To find the biaxial strain in the (0001) plane at which the mean nearest-neighbour distance of Si3SnPbC3 (P3m1) comes to 2.054 Å, give or take 0.002 Å, I did a series of rev-vdW-DF2 runs in VASP. I have -1.6, -0.8, 0, +0.8 and +1.6 % to choose from when setting up runs, and nothing in between.

The first run, at +0.8 %, gives 2.071 Å.

The result so far is too high. Since stretching a crystal usually moves its atoms apart, I moved to -0.8 %, which gives 2.054 Å.

That is close enough to 2.054 Å, so I ended the search here.